Target: a maximum zone-centre phonon frequency without LO shift of 67.7 cm⁻¹, within 7.0 cm⁻¹, among 12 crystals of the CsCl type. Candidates were calculated one by one with MACE-MPA-0 in MACE 0.3.16. The table lists the known mean atomic mass of every candidate.

| candidate | mean atomic mass (u) |
|---|---|
| TiCo | 53 |
| AgPb | 158 |
| FePt | 125 |
| MgSc | 35 |
| CoRh | 81 |
| ScPt | 120 |
| HfCo | 119 |
| GdIn | 136 |
| AgSn | 113 |
| VMn | 53 |
| AlNi | 43 |
| ZrCo | 75 |

For crystals of the CsCl type, earlier results show that a higher mean atomic mass mostly goes with a lower maximum zone-centre phonon frequency without LO shift. The choice of candidate follows this.

First up is CoRh: its maximum zone-centre phonon frequency without LO shift comes out at 177.6 cm⁻¹. The result is above the target, so we moved to AgPb, whose mean atomic mass is higher at 158 u. It gives 64.3 cm⁻¹. So this is the one, and the search is complete after two runs.